The question is this. At which pressure does the volume per atom of ZrHfTi2Si4 (Pmmm) reach 15.202 Å³, within 0.100 Å³? We answer it with calculations using PET-OMat-S in UPET. The available settings are limited to 0, 5, 10 and 20 GPa. Other settings cannot be computed.

The first run, at 0 GPa, gives 16.417 Å³. Here the result is too high. Since pressure lowers the volume per atom, we can tell where to look rather than guess. The next run uses 5 GPa, and it yields 15.727 Å³. Following the straight line through the last two runs leads to about 8.8 GPa. So the next run is at 10 GPa, which yields 15.165 Å³. That is close enough to 15.202 Å³, and we can stop here.